### A target minimum direct gap among films that contain fluorine

Question: which of 8 films that contain fluorine has a minimum direct gap of 4.837 eV, within 0.200 eV? We calculate the minimum direct gap with r2SCAN in VASP, one candidate at a time.

Known mean nearest-neighbour distances of the candidates, from earlier calculations:

| candidate | crystal structure | film | mean nearest-neighbour distance (Å) |
|---|---|---|---|
| Rb2SiF6(110) | Fm-3m | 9.2 Å | 1.968 |
| PbClF(11-20) | P6_3/mmc | 4.3 Å | 2.448 |
| BaCdSbF(100) | P4/nmm | 4.6 Å | 2.669 |
| Si3F(111) | – | 9 Å, H-capped, F at the surface | 1.980 |
| SrF2(110) | fluorite | 4.1 Å | 2.383 |
| BaCdAsF(100) | P4/nmm | 8.8 Å | 2.618 |
| BaSrF4(100) | P4/nmm | 4.2 Å | 2.453 |
| LiF(110) | rock salt | 10.1 Å | 1.934 |

Earlier results on films that contain fluorine link the two properties. Where the mean nearest-neighbour distance is larger, the minimum direct gap is mostly smaller, and this guides which candidate to try. The first crystal calculated is Rb2SiF6(110). Result: 7.631 eV. Above target. Next is SrF2(110), with a larger mean nearest-neighbour distance of 2.383 Å. Result: 6.631 eV. Too high, so we go to a larger mean nearest-neighbour distance: BaCdAsF(100) (2.618 Å), which gives 1.252 eV. On a straight line through the last two points, the target needs a mean nearest-neighbour distance of roughly 2.461 Å. Nearest among those left: BaSrF4(100), at 2.453 Å. It gives 6.603 eV. So this is where the search stops. Going by the results so far and the rule we used to pick candidates, the crystal we want should have a mean nearest-neighbour distance between 2.453 Å and 2.618 Å. None of the untried candidates falls in that range. The closest we got was BaSrF4(100)'s, at 6.603 eV.